### The volume per atom of TiNbV2O8 (P2/m) as a function of the pressure

At which pressure does the volume per atom of TiNbV2O8 (P2/m) reach 10.48 Å³, within 0.02 Å³? We answer this with PBEsol calculations in GPAW 26.7.0. The calculations are limited to a fixed set of settings, namely 0, 2.5, 5 and 7.5 GPa.

The search begins at 7.5 GPa, with a result of 10.14 Å³. It is well established that pressure lowers the volume per atom. With the current value too low, the sensible next choice is 2.5 GPa, and it yields 10.35 Å³. From a linear estimate based on the last two runs, the target lies at about −0.6 GPa. Running at 0 GPa, the nearest available setting, yields 10.47 Å³. With the result inside the tolerance around the target of 10.48 Å³, the search is complete.

The following table brings together each of the runs described above, kept in their original order.

| pressure (GPa) | volume per atom (Å³) |
|---|---|
| 7.5 | 10.14 |
| 2.5 | 10.35 |
| 0 | 10.47 |